The aim here is to find the pressure at which the mean nearest-neighbour distance of CaS (rock salt) equals 2.7732 Å to within 0.0020 Å. The calculations use LDA as implemented in VASP. Calculations are available only at 0, 1, 2 and 4 GPa.

The search starts at 0 GPa, where the result is 2.7863 Å. So far the value is too high. It is known that pressure usually brings the atoms closer together. The next run accordingly used 2 GPa and obtained 2.7605 Å.

From a linear estimate through the last two points, the target lies at about 1.0 GPa. The next run therefore uses 1 GPa and gives 2.7730 Å. The result is close enough to 2.7732 Å to lie within the tolerance, so the search stops here.